# What pressure gives ZnHgSe2 (P3m1) the wanted density

I want the pressure at which ZnHgSe2 (P3m1) has a density of 6.44 g/cm³, to within 0.01 g/cm³. The runs are PBE calculations in SIESTA. The settings available to me are 0, 0.5, 1 and 1.5 GPa, and no others.

First run at 0 GPa: 6.31 g/cm³. Pressure raises the density. With the current value too low, that points me to 0.5 GPa, and the run there gives 6.38 g/cm³. A straight line through the last two runs reaches the target at about 0.93 GPa. The nearest available setting is 1 GPa, which gives 6.44 g/cm³. That is inside the tolerance, and I need no further runs.

Below is each run from the steps above, kept in the order I carried them out.

| pressure (GPa) | density (g/cm³) |
|---|---|
| 0 | 6.31 |
| 0.5 | 6.38 |
| 1 | 6.44 |